Tuning the mean nearest-neighbour distance of ScNbSi2O8 (I-4m2) by biaxial strain in the (110) plane

Looking for the biaxial strain in the (110) plane that gives ScNbSi2O8 (I-4m2) a mean nearest-neighbour distance of 1.688 Å (within 0.001 Å). Using PBEsol in Quantum ESPRESSO 7.5. Settings are limited to -3.6, -2.4, -1.2 and 0 %. Other values cannot be run.

At 0 % the value is 1.702 Å. -1.2 % is next, because stretching a crystal usually moves its atoms apart and the value so far is too high. It gives 1.697 Å. A line through the last two points hits the target near -3.4 %. Closest option is -3.6 %. Got 1.688 Å. That is within the tolerance. We stop here.